**Finding the isotropic strain that gives MoS2 (P6_3/mmc) its wanted band gap**

We ask at which isotropic strain the band gap of MoS2 (P6_3/mmc) reaches 0.57 eV, within 0.01 eV, and answer this with calculations using PBE+D3(BJ) in the unnamed code. We restrict the runs to -3, -2.4, -1.8, -1.2, -0.6 and 0 %, and no intermediate settings are computed.

A first run at 0 % returns 0.77 eV.

With the first run at the edge of the range and its value too high, every remaining candidate lies on one side. The search turns to -1.2 % and obtains 0.70 eV.

A linear estimate places the target at about -3.43 %. Taking the nearest available setting, -3 %, we obtain 0.55 eV.

The target lies between the results at -3 % and -1.2 %, so the next run is at -1.8 %, between them. It gives 0.65 eV.

The target sits between the values at -3 % and -1.8 %. The intermediate setting -2.4 % gives 0.61 eV.

The neighbouring settings -3 % and -2.4 % give results on either side of 0.57 eV, but neither falls within the tolerance. The closer of the two is -3 %, with 0.55 eV. A straight line between the two results reaches the target at about -2.80 %.